Biaxial strain in the (0001) plane needed for a chosen in-plane stress in CoPdSe2 (R-3m)

This search finds the biaxial strain in the (0001) plane for which the in-plane stress of CoPdSe2 (R-3m) equals -1.301 GPa within 0.300 GPa. Calculations: PBEsol, SIESTA. The search is limited to -2.4, -1.2, +1.2 and +2.4 %. Runs at other settings are not possible.

First run: +1.2 %, giving 1.179 GPa.

Because more stretching needs more tensile stress, a result that is too high calls for a move toward -1.2 %. That run gives -1.359 GPa.

This lies within the tolerance of the target. The search took two runs.